In this part I wanted to find out at which share of I replaced by Cl the volume per atom of Cs2SnI6 (Fm-3m) reaches 34.805 Å³, within 0.700 Å³. To answer this I ran calculations with PBE in VASP. I could only run the calculations at 0, 33.3, 50, 83.3 and 100 %.

For a starting point I chose 83.3 %. This gave 37.196 Å³. The first result was too high. To see which direction would bring it down, I also calculated at 50 % and got 42.509 Å³.

From a linear estimate based on the last two runs, the target should be at about 98 %. I ran the closest available setting, 100 %, and got 34.368 Å³. That is close enough to the target of 34.805 Å³, and the search ended after three runs.

The runs I made, listed in the same order as I did them, are shown in this table.

```
share replaced (%)  volume per atom (Å³)
83.3                              37.196
50                                42.509
100                               34.368
```